The aim is to find the biaxial strain in the (001) plane at which MnCoNiPt (Pmmm) has a volume per atom of 11.66 Å³, within 0.03 Å³. Each run is a PBEsol calculation in VASP. The available settings are -1.5, 0, +1.5 and +3 %, and runs at any other setting are not possible.

A first calculation at 0 % yields 11.86 Å³.

The result so far is too high, and stretching a crystal usually gives it more volume. This points to -1.5 %. Result: 11.68 Å³.

That meets the target of 11.66 Å³. Search complete.